Which of the crystals of space group Amm2 has the Young's modulus we want

We're looking through 13 crystals of space group Amm2 for a Young's modulus of 77.6 GPa, with a tolerance of 10.0 GPa. The Young's modulus of each candidate is calculated with MACE-MPA-0 in MACE 0.3.16 as we go. Here is the volume per atom for every candidate, taken from earlier calculations:

| candidate | volume per atom (Å³) |
|---|---|
| Al4SbAs3 | 24.730 |
| GaIn3BiAs3 | 30.909 |
| AlCd2AgTe4 | 34.426 |
| Zr3Ta5N8 | 11.196 |
| Pd5PtSi3 | 14.562 |
| Zn7CdO8 | 12.908 |
| KHf2BiO6 | 14.515 |
| BaNa3Sr2P3 | 26.588 |
| Zr2VRu3Si3 | 15.294 |
| KScZr2O6 | 14.761 |
| TaWSi2Ge2 | 14.723 |
| Li8SnPbO8 | 11.281 |
| Zr4MnAl7 | 17.434 |

We can lean on earlier results here. For crystals of space group Amm2, a larger volume per atom mostly comes with a lower Young's modulus. The first candidate is TaWSi2Ge2, and it gives 322.3 GPa. The result exceeds the target, and the search turns to a larger volume per atom. The choice is GaIn3BiAs3, at 30.909 Å³, which yields 39.1 GPa. A linear estimate from the last two results suggests a volume per atom of roughly 28.709 Å³. The nearest remaining candidate is BaNa3Sr2P3, with 26.588 Å³, and it gives 63.7 GPa. A straight line through the last two results puts the target at a volume per atom of about 24.146 Å³. Of the candidates left, Al4SbAs3 is nearest, at 24.730 Å³, and gives 80.1 GPa. So this is the crystal we were looking for.